At which thickness of a film with (11-20) faces does the mean nearest-neighbour distance of LiCuS (P6_3/mmc) reach 2.297 Å, within 0.003 Å? Calculations with PBE in the unnamed code answer this. Calculations are available only at 3.9, 5.8, 7.8 and 9.7 Å.

The first run, at 5.8 Å, gives 2.263 Å.

This falls short of the target. A second run is needed to find the direction. At 3.9 Å, the value is 2.202 Å.

The value moved away from the target. So 7.8 Å, in the other direction, is tried next. It gives 2.298 Å.

The result lies within the tolerance. No further runs were needed.